AlAgO2 (R-3m): finding the share of Al replaced by Ga that gives a chosen lattice parameter a

I looked for the share of Al replaced by Ga at which AlAgO2 (R-3m) has a lattice parameter a of 2.970 Å, allowing 0.005 Å either way, and used r2SCAN+D3(BJ) in the unnamed code for every run. Runs can be done at 0, 33.3, 66.7 and 100 % and at no other setting.

The search began at 33.3 %, with a result of 2.902 Å. The value is too low, and one run alone does not show the direction. A second run at 100 % gave 2.971 Å. Since this lies within the tolerance, no further runs were needed. The search took two runs in total.